# Finding the biaxial strain in the (001) plane that gives LaIrSi3 (I4mm) a chosen density

The aim is to find the biaxial strain in the (001) plane at which LaIrSi3 (I4mm) has a density of 7.506 g/cm³, within 0.010 g/cm³. The runs were made with optB88-vdW in CP2K. For this question the available settings are -3, -2, -1 and 0 %. No other values can be computed.

The search starts at 0 %, with a result of 7.409 g/cm³. It is known that stretching a crystal usually lowers its density. As the value obtained so far is too low, the search moves to −1 %, and the result there is 7.506 g/cm³. This meets the target of 7.506 g/cm³ within the tolerance, and no further runs are needed.